The task is to find which of 13 films that contain tantalum has a surface energy of 0.46 J/m², within 0.09 J/m². The surface energy is calculated for one candidate at a time with SevenNet-0 in SevenNet 0.13.0. Values of mean nearest-neighbour distance for each candidate, from earlier calculations, are listed below.

| candidate | crystal structure | film | mean nearest-neighbour distance (Å) |
|---|---|---|---|
| LaTaO4(001) | P2_1/c | 11.5 Å | 2.00 |
| BaTaSbO6(11-20) | P312 | 10.7 Å | 2.04 |
| LuTaO4(010) | Pc | 5.1 Å | 1.97 |
| Zr2TaGe2(100) | P4/mbm | 10.4 Å | 2.70 |
| Ta6Nb(10-10) | R-3 | 10.6 Å | 2.76 |
| Li4TaAlO6(010) | Amm2 | 5.2 Å | 1.86 |
| TaW6(001) | C2/m | 14.0 Å | 2.67 |
| ZrTa2C3(010) | Immm | 6.8 Å | 2.22 |
| TaMoN(100) | P4/nmm | 4.6 Å | 2.10 |
| YTaO4(010) | P2/c | 11.1 Å | 1.97 |
| Zr2Ta3(0001) | R-3m | 4.9 Å | 2.69 |
| TaNbC(11-20) | P3m1 | 7.8 Å | 2.13 |
| Ba2LaTaO6(010) | C2/m | 12.1 Å | 2.18 |

Among films that contain tantalum, a larger mean nearest-neighbour distance has mostly been found together with a higher surface energy in earlier results. This trend is used to select candidates.

1. The first candidate is TaMoN(100). Its surface energy comes out as 2.44 J/m².
2. Too high. Moving to a smaller mean nearest-neighbour distance, the next run is Li4TaAlO6(010) (mean nearest-neighbour distance 1.86 Å), with a result of 0.48 J/m².

This meets the target of 0.46 J/m², so the search ends with this crystal after two runs.